To find a crystal with a maximum zone-centre phonon frequency without LO shift of 317.7 cm⁻¹ within 20.0 cm⁻¹ among 14 crystals that contain tungsten, candidates are calculated one after another with MACE-MPA-0 in MACE 0.3.16.

The search can draw on the mean atomic mass, which is known for every candidate:

| candidate | structure | mean atomic mass (u) |
|---|---|---|
| ZrHfWN3 | P3m1 | 82.6 |
| NbW2Si5Ge | Cm | 74.8 |
| TaRhWMo | F-43m | 140.9 |
| WMo3C4 | Imm2 | 65.0 |
| Ti2V2WC5 | R-3m | 44.2 |
| TaWMo2 | P2/m | 139.2 |
| WSi2 | Fddd | 80.0 |
| TiAlW2 | Heusler | 110.6 |
| VW4Si9Ge | I4mm | 74.1 |
| HfIr2WO8 | Pmmm | 72.9 |
| HfW5N6 | P-31m | 98.5 |
| TaW3 | Pm-3n | 183.1 |
| TaWGe4 | P4/mmm | 109.2 |
| Pt2WMo | Pmm2 | 167.5 |

The choice is guided by earlier results for crystals that contain tungsten: in these, a higher mean atomic mass mostly comes with a lower maximum zone-centre phonon frequency without LO shift.

Calculation starts with TaWMo2, whose maximum zone-centre phonon frequency without LO shift comes out at 224.9 cm⁻¹.

The next candidate, TiAlW2, has a lower mean atomic mass of 110.6 u, chosen because the last result was too low. Its result is 330.1 cm⁻¹.

This is the crystal that matches 317.7 cm⁻¹, found after two runs.